For NiIrSi2 (Pmm2), we seek the biaxial strain in the (001) plane that yields a density of 10.126 g/cm³ to within 0.020 g/cm³, by means of PET-OMAD-S calculations in UPET 0.3.1. Runs are available exclusively at -1, 0, +1 and +2 %, and no intermediate settings were examined.

An initial run at -1 % yields 10.370 g/cm³. The result to date is too high. It is established that stretching a crystal usually lowers its density, so the search continues with +1 %, for which a value of 10.124 g/cm³ is obtained. Agreement with 10.126 g/cm³ is thus achieved within the tolerance, concluding the search after two runs. The interpolated setting for exactly 10.126 g/cm³ is approximately +0.98 %.